# Which biaxial strain in the (0001) plane gives Zn3Cd2Se2S3 (R3m) the mean nearest-neighbour distance I wanted

At what biaxial strain in the (0001) plane does Zn3Cd2Se2S3 (R3m) reach a mean nearest-neighbour distance of 2.3976 Å, within 0.0010 Å? I worked it out with LDA calculations in VASP 6.6.1. Runs are only possible at -1.6, -0.8, 0, +0.8 and +1.6 %, so I'll stick to those.

I started at +1.6 % and got 2.4101 Å. The current value is too high. I went to 0 % because stretching a crystal usually moves its atoms apart, and that run returned 2.3981 Å. That falls inside the tolerance, and the search took two runs in total.